# On the strain along [100] under uniaxial stress required for a given transverse strain of Si13Ge3 (Cm)

Which strain along [100] under uniaxial stress brings the transverse strain of Si13Ge3 (Cm) to -0.21 %, within 0.05 %? Calculations with GFN1-xTB in tblite can answer this. It should be said that the calculations are restricted to -2, -1, +1 and +2 %.

At -1 %, the calculation gives 0.24 %. At this point the result is too high. It is known that a crystal that is stretched in one direction usually shrinks across it, so the search moves to +1 %. This gives -0.22 %.

With the result inside the tolerance, the search stops at this point. By interpolating the calculated results, the setting for exactly -0.21 % comes out at approximately +0.96 %.